The ionisation energy of films that contain sulfur: picking a crystal that meets a target

Let us find, among 12 films that contain sulfur, one whose ionisation energy is 4.78 eV within 0.08 eV. We calculate the candidates one by one with HSE06 in VASP 6.6.1. The structures used here were relaxed beforehand with PBEsol.

For each candidate, the band gap is known from earlier calculations and is shown in the table.

```
candidate         crystal structure                   film  band gap (eV)
GeSn2Te2S(11-20)               P3m1                  6.3 Å          0.669
MgHg2Te2S(100)                 Imm2                  4.5 Å          1.842
Pb4Se3S(110)                 P4/mmm                 15.1 Å          1.157
Pb3SeS2(001)                   Immm                 12.7 Å          1.502
RbLaS2(11-20)                  R-3m                  8.5 Å          3.476
ZnS(110)                zinc blende                  3.8 Å          3.988
Pb2SeS(11-20)                  R-3m                  8.5 Å          1.786
Zr3S2O4(001)                      –  8 Å, S at the surface          2.454
Zn3Hg2SeS4(010)                Imm2                  4.0 Å          2.442
Mg4TeSeS2(11-20)               P3m1                 10.5 Å          3.185
CdZnS2(11-20)                   R3m                  7.9 Å          3.143
LiAlS2(11-20)                   R3m                 11.3 Å          3.223
```

For films that contain sulfur, earlier results show the band gap and the ionisation energy mostly rising together, so a larger band gap suggests a higher ionisation energy. That guides our choice.

1. First up is Pb2SeS(11-20), with a result of 5.03 eV.
2. Too high a result points to a smaller band gap, and Pb3SeS2(001), at 1.502 eV, is calculated next, yielding 4.82 eV.

That meets the target: Pb3SeS2(001) gives 4.82 eV, close enough to 4.78 eV. The search took two runs.